Calculations with PET-OMat-S in UPET 0.3.1 are used to find the biaxial strain in the (100) plane for which Ni2PdPtSi4 (Pm) attains a volume per atom of 13.53 Å³, to within 0.02 Å³. The settings considered here are restricted to -1.2, 0, +1.2 and +2.4 %.

Starting at 0 %, the calculation gives 13.69 Å³.

It is known that stretching a crystal usually gives it more volume. With the current value too high, the calculation was therefore repeated at -1.2 %, which yielded 13.53 Å³.

This lies within the tolerance, and the search was concluded after two runs.